The task is to find a crystal with a density of states near the Fermi level of 0.33 states/eV per atom, within 0.01 states/eV per atom, among 9 crystals of space group Pm. The density of states near the Fermi level of each candidate is computed separately with WC in Quantum ESPRESSO 7.5. Before the calculations, each structure was relaxed using r2SCAN.

Known values of the mean atomic mass for the candidates are as follows.

```
candidate	mean atomic mass (u)
CoPt3Si3Ge	100.13
Ni4SiSn3	77.37
CoPd3Si3Ge	66.88
Zr2TiPtSi4	67.22
PdPt2IrSi4	100.14
HfNb2NiSi4	66.92
Ni3IrSi2Ge2	71.22
HfTi2NiSi4	55.66
HfNiRu2Si4	68.96
```

Earlier results for crystals of space group Pm show that those with a higher mean atomic mass mostly have a lower density of states near the Fermi level. This guides the choice of the next candidate.

Start with HfTi2NiSi4. The result is 0.55 states/eV per atom. The value exceeds the target, so the choice moves to a higher mean atomic mass. CoPt3Si3Ge (100.13 u) gives 0.29 states/eV per atom. The result falls short of the target. We therefore choose Ni4SiSn3, whose mean atomic mass is lower (77.37 u), and obtain 0.32 states/eV per atom. The condition is satisfied, and the search is complete after three runs.